## The share of N replaced by O at which TaWN2 (Pmm2) reaches a given distance to the site's neighbours

The runs below search for the share of N replaced by O that gives TaWN2 (Pmm2) a distance to the site's neighbours of 2.2403 Å, allowing 0.0002 Å either way. They were done with PET-MAD-S 1.6 in UPET 0.3.1. The settings covered by the runs are 0, 6.25, 12.5 and 25 %. No other settings can be checked with this data.

A first run is made at 6.25 %. It gives 2.2395 Å. Too low so far. A second point is needed to find the direction, and the run at 0 % gives 2.2059 Å. This step went the wrong way. Trying 12.5 %, on the other side, gives 2.2396 Å. That moved toward the target without reaching it. Going further, to 25 %, gives 2.2402 Å. The result is within the tolerance, so the search stops here.

All runs from this section appear in the table that follows, listed in the order they were made.

| share replaced (%) | mean distance to neighbours (Å) |
|---|---|
| 6.25 | 2.2395 |
| 0 | 2.2059 |
| 12.5 | 2.2396 |
| 25 | 2.2402 |